**Searching crystals of space group R3m for a crystal with a target elastic constant C44**

The task was to identify, among 12 crystals of space group R3m, a crystal with an elastic constant C44 of 66.0 GPa ± 4.0 GPa. I calculated candidates one by one using PET-OMat-S in UPET 0.3.1. The table below gives the mean nearest-neighbour distance of each candidate, taken from earlier calculations.

\begin{tabular}{lr}
\hline
candidate & mean nearest-neighbour distance (Å) \\
\hline
TiVWC2 & 2.0993 \\
AlIn6Sb3As4 & 2.6982 \\
ZrNbSiC & 2.3660 \\
Zr3CN & 2.2807 \\
Al2Ga2Sb3As & 2.6121 \\
ZnCuTeS & 2.3746 \\
In7As6P & 2.6575 \\
Nb2Co9W & 2.4912 \\
LiFe3Co3Si4 & 2.3520 \\
ZnHg3Se3S & 2.5211 \\
V2CoNiSi2 & 2.3342 \\
Mg2Hg2TeSe3 & 2.6553 \\
\hline
\end{tabular}

Earlier results for crystals of space group R3m link the two properties: a larger mean nearest-neighbour distance mostly means a lower elastic constant C44. I pick the candidate accordingly.

I began with ZnHg3Se3S, whose elastic constant C44 I calculated as 14.1 GPa.

Since the value falls short of the target, I took V2CoNiSi2, whose mean nearest-neighbour distance is smaller at 2.3342 Å. The result was 89.9 GPa.

The two latest results, joined by a straight line, point to a mean nearest-neighbour distance of roughly 2.3931 Å. I chose ZnCuTeS, whose mean nearest-neighbour distance of 2.3746 Å is closest, and got 16.7 GPa.

A straight line through the last two results puts the target at a mean nearest-neighbour distance of about 2.3474 Å. Of the remaining candidates, LiFe3Co3Si4 comes nearest (2.3520 Å), and it gave 65.0 GPa.

With this result inside the tolerance, I have found the crystal, after four runs.